Here are 13 crystals of space group P3m1. We want one whose Young's modulus comes to 82.1 GPa, within 6.0 GPa. Candidates are calculated one after another with PET-OMat-S in UPET.

The following table shows the mean nearest-neighbour distance of each candidate. These values come from earlier calculations.

<table>
<tr><th>candidate</th><th>mean nearest-neighbour distance (Å)</th></tr>
<tr><td>Al4GaIn7N12</td><td>2.0148</td></tr>
<tr><td>Si2SnC3</td><td>1.9273</td></tr>
<tr><td>Mg2Zn2TeS3</td><td>2.4544</td></tr>
<tr><td>Al2Ga3In3As8</td><td>2.5312</td></tr>
<tr><td>MgCdCu2O4</td><td>2.0123</td></tr>
<tr><td>AlCoAg</td><td>2.5398</td></tr>
<tr><td>Mg3Zn2CdTe6</td><td>2.7535</td></tr>
<tr><td>AlGaInSb3</td><td>2.7367</td></tr>
<tr><td>GaIn2BBi4</td><td>2.7189</td></tr>
<tr><td>In2Au2Bi</td><td>2.8717</td></tr>
<tr><td>WGeC2</td><td>2.0140</td></tr>
<tr><td>ZrSiGe2</td><td>2.4852</td></tr>
<tr><td>VSnBC</td><td>2.0210</td></tr>
</table>

For crystals of space group P3m1, the mean nearest-neighbour distance and the Young's modulus tend to move in opposite directions. Earlier results show that a larger mean nearest-neighbour distance mostly means a lower Young's modulus. The search follows that hint.

The search opens with ZrSiGe2. Its Young's modulus is 50.4 GPa. The result is too low. The next pick is Mg2Zn2TeS3, with a smaller mean nearest-neighbour distance of 2.4544 Å. It returns 56.6 GPa. This is below the target. A candidate with a smaller mean nearest-neighbour distance should help, and VSnBC has one, at 2.0210 Å. Its result is 86.0 GPa. This crystal is the one the search was looking for.